Target: a mean nearest-neighbour distance of 2.2016 Å for WN (WC type), within 0.0008 Å. Variable: biaxial strain in the (0001) plane. Method: PBE in CP2K. Only the settings 0, +1, +2 and +3 % are accessible to the calculations.

At 0 %, the first calculation yields 2.1969 Å.

+1 % is chosen next because the value so far is too low and stretching a crystal usually moves its atoms apart. It gives 2.2021 Å. With this result inside the tolerance of the target, the search is complete.